Our goal here is a mean nearest-neighbour distance of 2.8173 Å for Sc2GeTe3Se (Imm2), within 0.0008 Å. We vary the pressure and calculate each setting with PBE in VASP. The runs are limited to 0, 0.5, 1 and 1.5 GPa, and nothing in between.

Our first try is at 0.5 GPa, and it comes out at 2.8227 Å.

Right now we are too high. Here the physics helps: pressure usually brings the atoms closer together. That points us to 1 GPa, which gives 2.8175 Å.

We are within the tolerance now, so we can stop. In total it takes two runs.